## Locating the biaxial strain in its plane that sets the density of states near the Fermi level of FeI2 (single layer)

We sought the biaxial strain in its plane at which the density of states near the Fermi level of FeI2 (single layer) reaches 1.203 states/eV per atom, within 0.010 states/eV per atom, using PBE calculations in Quantum ESPRESSO. Runs can be performed at -2.4, -1.2, 0, +1.2 and +2.4 %, and at no other setting.

We started at 0 % and obtained 1.100 states/eV per atom. Since one run alone gives no direction and the value was too low, a second run followed at +1.2 %. It yielded 1.152 states/eV per atom.

A straight line through the last two runs reaches the target at about +2.4 %. The nearest available setting is +2.4 %, which gave 1.204 states/eV per atom. This meets the tolerance. In total, the search required three runs.